Runs with r2SCAN in the unnamed code are used to find the biaxial strain in the (0001) plane at which WMo7N8 (P3m1) reaches a volume per atom of 10.05 Å³. A deviation of up to 0.01 Å³ is accepted. The runs are limited to -0.5, 0, +0.5 and +1 %.

First run: at +0.5 %, the value is 10.13 Å³.

The current value is too high. The next setting follows from physics, because stretching a crystal usually gives it more volume. We choose -0.5 %. It yields 9.99 Å³.

A linear estimate from the last two runs points to about -0.07 %. We run at 0 %, the closest setting available. The result is 10.05 Å³.

This is within the tolerance of the target, 10.05 Å³. The search ends here, after three runs.

The table below lists all runs in the order they were made.

| strain (%) | volume per atom (Å³) |
|---|---|
| 0.5 | 10.13 |
| -0.5 | 9.99 |
| 0 | 10.05 |